## A crystal with a set shear modulus among crystals that contain hydrogen

Which of 10 crystals that contain hydrogen has a shear modulus of 65.70 GPa, within 1.00 GPa? The shear modulus is calculated for one candidate at a time, with MACE-MPA-0 in MACE.

Earlier calculations give the volume per atom for every candidate. These values are listed here.

| candidate | volume per atom (Å³) |
|---|---|
| LaHO (Fddd) | 17.20 |
| ZrCo2H4 (I4_1/a) | 7.58 |
| CsH (rock salt) | 31.96 |
| La5Y3H8O8 (P-4m2) | 14.40 |
| Mg2InTlH6 (P4/mmm) | 12.65 |
| ZrFeH2 (Cmmm) | 9.03 |
| Sr3CaAs2H2 (Fmmm) | 25.20 |
| LiZnP2HO7 (P-1) | 10.76 |
| Na3TaH6O7 (R3) | 10.40 |
| CdSnH2O4 (Pm) | 10.60 |

Earlier results for crystals that contain hydrogen show a trend. Those with a larger volume per atom mostly have a lower shear modulus. This guides the choice of the next candidate.

The first candidate is CdSnH2O4. Its shear modulus comes out as 51.03 GPa. The result is below the target. ZrCo2H4 has a smaller volume per atom (7.58 Å³) and is tried next. It gives 65.34 GPa. Done. ZrCo2H4, with 65.34 GPa. Total: two runs.